The distance to the site's neighbours of SiGe3O8 (P2/m) depends on the share of O replaced by N. We look for the share of O replaced by N that gives 1.8929 Å, within 0.0020 Å. For this we run PET-OMat-S calculations in UPET. Only a fixed set of settings is available. These are 0, 3.12, 6.25 and 12.5 %.

We begin with 3.12 %. This gives 1.8882 Å.

The result is below the target. We do not yet know the direction. A second run at 12.5 % gives 1.9001 Å.

A straight line through the last two runs reaches the target at about 6.8 %. The nearest available setting is 6.25 %. It gives 1.8924 Å.

The value lies within the tolerance. We stop after three runs.